### Finding a target formation energy among crystals of space group Pm

Among 14 crystals of space group Pm, we look for one whose formation energy is -1.003 eV/atom, to within 0.100 eV/atom. Each candidate is calculated separately with PBE, using VASP.

Earlier calculations provide the volume per atom of every candidate, which we collect here.

```
candidate    volume per atom (Å³)
YScAlN3                      11.8
Zr4PtSi3                     18.5
Ta3SbS10                     27.7
Al4CoNiPt2                   14.0
Ge2Pb5C                      29.0
YScInN3                      13.2
Y2SiGeO7                     13.7
Ti2Ta3NbC6                   10.9
Zr3TiTe2O6                   17.3
BiSb3Te4Se2                  33.6
CoNi3Si3Ge                   12.5
ZrHf2Pb3O9                   14.7
Ge6SnPb                      27.7
Ca3InCo3                     21.7
```

For crystals of space group Pm, earlier results suggest a simple trend: the volume per atom and the formation energy tend to rise together, so a larger volume per atom mostly means a higher formation energy. We let this trend guide the search.

1. We begin with Ge2Pb5C, which gives 0.485 eV/atom.
2. This is too high, so we turn to a crystal with a smaller volume per atom: Zr4PtSi3, whose volume per atom is 18.5 Å³. It gives -0.929 eV/atom.

This crystal is the one we were looking for, so the search ends here.